There are 13 crystals that contain niobium to choose from. We look for one with a minimum direct gap of 1.64 eV, within 0.09 eV, calculating one candidate at a time with r2SCAN+rVV10 in VASP. The crystal structures had been relaxed beforehand with a different method, PBE+D3(BJ).

For each candidate, the mean atomic mass is known in advance, as listed below.

```
candidate   structure  mean atomic mass (u)
NbF5             I4/m                 31.32
NbIBrO             C2                 78.93
NbBiC2            R3m                 81.48
NbBiSe2S2          Pm                 87.32
KNbSb2O6         P4mm                 47.15
Nb2O5            Pmmn                 37.97
LiNbSb2O6        P4mm                 43.94
TaNbMo2O11        R3m                 42.78
Nb2PbSb2O9     I4/mmm                 55.75
NbReSe2S2          Cm                 83.53
Nb2O5            Pbam                 37.97
NbReMo2S8        Imm2                 60.62
Nb2PbBi2O9     I4/mmm                 68.21
```

Among crystals that contain niobium, a higher mean atomic mass has in earlier results mostly gone together with a smaller minimum direct gap. The search draws on this tendency. The first candidate is Nb2O5 (Pbam). Its minimum direct gap comes out as 3.01 eV. The next candidate, NbReMo2S8, has a higher mean atomic mass of 60.62 u, since the last result was too high. It gives 1.61 eV. This meets the target of 1.64 eV within the tolerance. The crystal sought has been found after two runs.